Goal: a volume per atom of 20.979 Å³ for SiGe (P3m1), within 0.040 Å³, by choice of biaxial strain in the (0001) plane. The runs are done with PET-OMAD-S in UPET. The choice of settings is limited to -0.8, 0, +0.8 and +1.6 %.

Starting at +1.6 % gives 21.782 Å³. The value so far is too high. Since stretching a crystal usually gives it more volume, the next run uses 0 %. It gives 21.245 Å³. From the last two runs, a linear estimate gives roughly -0.79 %. The nearest setting is -0.8 %, with a result of 20.987 Å³. The result lies within the tolerance, and the target of 20.979 Å³ is met after three runs.